Search over share of K replaced by Na for a chosen volume per atom of K2TaNbO6 (Fm-3m)

This search determined the share of K replaced by Na at which the volume per atom of K2TaNbO6 (Fm-3m) equalled 13.055 Å³ within 0.020 Å³, using PBE in VASP 6.6.1. The available settings were limited to 0, 25, 50, 75 and 100 %, and no runs were made at other values.

The run at 25 % came first and gave 13.012 Å³. The value lay below the target. Since a single run gave no direction, a second was made at 75 %, giving 12.716 Å³. With the change in the wrong direction, the search went to the other side, to 0 %. The result was 13.062 Å³. This lay within the tolerance, and no further settings were tried.